Calculations with PET-OMAD-S in UPET were used to find the biaxial strain in the (0001) plane at which the mean nearest-neighbour distance of PdTe2 (CdI2 type) is 2.6978 Å, within 0.0005 Å. There are no runs outside -3, -2, -1 and 0 %, so intermediate settings cannot be checked.

At 0 % the result is 2.7115 Å. The value so far is too high. Since stretching a crystal usually moves its atoms apart, the next setting to try is -1 %, which gives 2.7043 Å. The last two runs, joined by a straight line, reach the target at roughly -1.9 %. At -2 %, the nearest possible setting, the result is 2.6988 Å. The change was in the right direction but too small. A run at -3 % gives 2.6962 Å. Result: no match. The neighbouring settings -3 % and -2 % straddle 2.6978 Å, and neither is within the tolerance. -2 % is nearest, at 2.6988 Å, and a linear estimate between them places the target at about -2.4 %.